The target is a mean nearest-neighbour distance of 1.954 Å for AlAgO2 (R-3m), with a tolerance of 0.001 Å, and the setting to be varied is the strain along [0001] under uniaxial stress. The calculations are done with PBEsol in VASP. Only the settings -3.6, -2.4, -1.2 and 0 % are available for the runs.

Starting at 0 %, the calculation returns 1.962 Å. Stretching a crystal usually moves its atoms apart, as is known from physics. With the current value too high, this fixes the side on which the next setting lies, and -1.2 % was therefore run. Its result was 1.954 Å. This is close enough to the target to end the search, which took two runs in total.